This section looks for a Fermi velocity of 7.4 ×10⁵ m/s, to within 0.2 ×10⁵ m/s, among 9 crystals that contain nitrogen. The Fermi velocity of each candidate is computed separately with AM05 in Quantum ESPRESSO 7.5. The crystal structures were relaxed beforehand with PBEsol. The table below gives the known mean atomic mass of every candidate.

```
candidate  structure  mean atomic mass (u)
TaNbCN           R3m                    75
HfMoN2         P-6m2                    76
GaInSbN         Pmm2                    80
CrN        NiAs type                    33
TiVCN           P3m1                    31
TaWN2          P-6m2                    98
Hf2CN         P4/mmm                    96
HfTiCN        P4/mmm                    63
WN         NiAs type                    99
```

Among crystals that contain nitrogen, a higher mean atomic mass has mostly gone with a higher Fermi velocity in earlier results, and the search uses this as a guide.

The search begins with WN. Its Fermi velocity is 8.1 ×10⁵ m/s. The result exceeds the target. The next candidate therefore has a lower mean atomic mass: Hf2CN (96 u), which gives 9.1 ×10⁵ m/s. Contrary to the rule of thumb, Hf2CN lies further from the target. The mean atomic mass alone does not decide the result, and the search goes on. Being above the target, this calls for a lower mean atomic mass. GaInSbN, at 80 u, gives 7.4 ×10⁵ m/s. The crystal matches the target value 7.4 ×10⁵ m/s within the tolerance, which ends the search.